Finding the biaxial strain in the (100) plane that gives Na6CdSn2 (C2/m) a chosen volume per atom

Calculations with AM05 in SIESTA determine the biaxial strain in the (100) plane that brings the volume per atom of Na6CdSn2 (C2/m) to 28.1 Å³ within 0.1 Å³. The available settings are limited to -3, -2, -1 and 0 %.

The first run, at 0 %, gives 28.9 Å³.
It is known that stretching a crystal usually gives it more volume. With the value too high, this favours −2 %, which gives 28.1 Å³.
The search is complete after two runs, as this result lies within tolerance.